To find which of 14 crystals that contain tin reaches a formation energy of -0.65 eV/atom within 0.10 eV/atom, candidates are calculated in turn with r2SCAN in VASP.

For all candidates, the mean atomic mass is known in advance, as shown below.

```
candidate	structure	mean atomic mass (u)
Zn4SiSn3P8	C2	56
SiGeSn2	C2/m	85
Zn2SiSnBi4	I-4	139
Au5Sn	R32	184
GeSnSb2Te4Se	Cm	114
K2SnO3	Pnma	41
Ni3Cu2PdSn2	Pn-3m	81
AuPd2Sn	Heusler	132
HfSn3S8	I-42m	66
Cu2GeSnP4	I-4	55
Hf4SiGeSn2O16	P-4m2	55
Sr3HfSn2O9	Cmmm	55
Cu2AgAuSn2	I4mm	112
SrZr2SnO6	P4/mmm	48
```

The search is guided by a trend seen in earlier results for crystals that contain tin, where a higher mean atomic mass mostly comes with a higher formation energy.

For K2SnO3, the first candidate, the result is -1.83 eV/atom. To raise the value toward the target, we move to a higher mean atomic mass with SiGeSn2, whose mean atomic mass is 85 u. Its result is 0.12 eV/atom. Joining the last two results with a straight line points to a mean atomic mass of about 68 u. Among those still untried, HfSn3S8 (66 u) is nearest, and its result is -0.61 eV/atom. That value is close enough to the target of -0.65 eV/atom, so this crystal is the one sought.